At which share of K replaced by Rb does K3TaO8 (I-42m) have a mean nearest-neighbour distance of 1.8401 Å? A deviation of up to 0.0010 Å is accepted. The search uses PBEsol calculations run in VASP. The set of accessible settings is limited to 0, 33.3, 66.7 and 100 %.

A first run at 33.3 % gives 1.8486 Å. This is above the target. A second point is needed to see the trend. It is taken at 0 % and gives 1.8399 Å. The target of 1.8401 Å is met within the tolerance. The search stops here. Interpolation between the runs places the exact value of 1.8401 Å at about 0.8 %.